For Cd3TeC (Pmmm), the task is to find the pressure at which the volume per atom comes to 22.54 Å³, give or take 0.08 Å³. The runs were done with PBE in GPAW 26.7.0. Since the calculations can only be done at 0, 1, 2 and 4 GPa, the question really comes down to which of these settings gets closest.

Starting at 0 GPa, the value is 23.39 Å³.

The current result is too high, and pressure lowers the volume per atom. Putting those two together, the next setting to try was 1 GPa. It gave 22.94 Å³.

A straight line through the last two runs reaches the target at about 1.9 GPa. The nearest setting available is 2 GPa, which gives 22.54 Å³.

That is close enough to 22.54 Å³, so no further runs were needed.

If it helps, this table lists each run from the first to the last.

```
pressure (GPa)  volume per atom (Å³)
0                              23.39
1                              22.94
2                              22.54
```